## Maximum zone-centre phonon frequency without LO shift of NiSi2 (fluorite) as a function of strain along [110] under uniaxial stress

The question addressed here is which strain along [110] under uniaxial stress gives NiSi2 (fluorite) a maximum zone-centre phonon frequency without LO shift of 363.93 cm⁻¹, with a tolerance of 2.00 cm⁻¹. The answer is obtained from PET-MAD-S 1.6 calculations in UPET. The set of admissible settings is restricted to -3, -2, -1 and 0 %.

A first calculation is carried out at 0 %. It gives 330.04 cm⁻¹. At the extreme setting used first, the computed value is too low. The remaining settings lie on a single side, and -2 % is taken next. It gives 353.21 cm⁻¹.

On a linear estimate from the last two runs, the target lies near -2.9 %. The closest setting available is -3 %, and the result there is 362.86 cm⁻¹. This is sufficiently close to 363.93 cm⁻¹, and the search concludes at this point.